We search for the biaxial strain in the (0001) plane that brings the density of GaS (P6_3/mmc) to 3.879 g/cm³ within 0.010 g/cm³, using PET-OMat-S+D3(BJ) in UPET 0.3.1. Runs are available at -1.6, -0.8, 0, +0.8 and +1.6 % and at no other setting.

A first calculation at +1.6 % gives 3.830 g/cm³.

With the value too low, the study turns to the side that the physics favours, because stretching a crystal usually lowers its density. It runs +0.8 % and obtains 3.883 g/cm³.

The value is close enough to the target, so the search concludes after two runs.